This experiment searches 14 crystals that contain lead for a minimum direct gap of 1.264 eV, allowing 0.090 eV either way. Each candidate is calculated separately with LDA, using GPAW. Lattice and atomic positions were taken from an earlier relaxation carried out with PBE.

Known values of the mean atomic mass for the candidates are as follows.

```
candidate   structure  mean atomic mass (u)
Sn3Pb4Te7        C2/m                   148
CdPb2Cl6       I4/mmm                    82
BaTi2PbO6        Pmm2                    54
Pb6Te3Se2S         C2                   151
MgPb2F6         P-3m1                    61
BaSn2PbO6      P4/mmm                    68
SnPbO2           Imma                    89
HfSnPb2O6       Fm-3m                    81
ZnPb3Se3S         R3m                   119
ZrHfPb2O6      P4/mmm                    78
TaPb2SbS6        C2/m                    91
MgPbTeSe          R3m                   110
ZrAg2PbTe4       Cmm2                   128
GePb2O6            C2                    65
```

For crystals that contain lead, earlier results suggest that the mean atomic mass and the minimum direct gap mostly move in opposite directions. Candidates with a higher mean atomic mass are therefore expected to have a smaller minimum direct gap.

MgPbTeSe is calculated first, and its minimum direct gap is 0.795 eV. The value is too low. We move to a lower mean atomic mass and take TaPb2SbS6 (91 u), which gives 0.375 eV. TaPb2SbS6 takes the value further from the target, not closer, which shows that the mean atomic mass is only part of the picture. The search carries on. Because the last result falls short of the target, BaSn2PbO6 is taken next for its lower mean atomic mass of 68 u. Its result is 1.277 eV. The result matches the target of 1.264 eV within the tolerance, and this crystal is the one sought. The search ends after three runs.